# Using the biaxial strain in the (010) plane to bring the density of TaPt3Se6S2 (Pm) to a wanted value

Problem: at which biaxial strain in the (010) plane does the density of TaPt3Se6S2 (Pm) reach 8.76 g/cm³, within 0.03 g/cm³? We answer this with PBE+D3(BJ) calculations in the unnamed plane-wave code. Calculations are available only at the following settings: -2, -1, 0, +1 and +2 %.

A first calculation at 0 % returns 8.90 g/cm³.

So far the result is too high. We know that stretching a crystal usually lowers its density. Following that, the next run uses +2 % and yields 8.63 g/cm³.

Fitting a straight line to the last two results puts the target at roughly +1.0 %. Running at +1 %, the nearest setting, gives 8.77 g/cm³.

The search ends at +1 % with 8.77 g/cm³, after three runs.

Each run described so far appears in the following table, in order of execution.

```
strain (%),density (g/cm³)
0,8.90
2,8.63
1,8.77
```